The band gap of SnS2 (P6_3mc) as the number of layers is varied

The task is to find the number of layers at which SnS2 (P6_3mc) has a band gap of 1.864 eV, to within 0.010 eV, using calculations with r2SCAN+D3(BJ) in GPAW. The set of possible settings is fixed: runs can be made at 1, 2, 3 and 4 layers, but not at any other value.

At 1 layer, where we start, the calculation gives 1.975 eV.

Since the first run already sat at an end of the range and came out too high, the search can only move the other way. 2 layers gives 1.861 eV. Since the value now falls within the tolerance, no further runs are needed, and the search finishes after two runs.